We look for the share of Cu replaced by Pd at which Cu3AsP (Pmm2) has a density of states near the Fermi level of 0.583 states/eV per atom. A result within 0.008 states/eV per atom of this counts as a match. All runs use PBEsol in VASP 6.6.1. Before we look for an answer, keep in mind that calculations can only be run at a fixed set of settings, namely 0, 16.7, 66.7, 83.3 and 100 %.

To start, we run the calculation at 83.3 %. It gives 0.613 states/eV per atom.

The result is higher than we want, but one run cannot tell us the direction to take. We therefore make a second run at 66.7 %, which gives 0.583 states/eV per atom. This is within the tolerance, so we stop. In total the search needed two runs.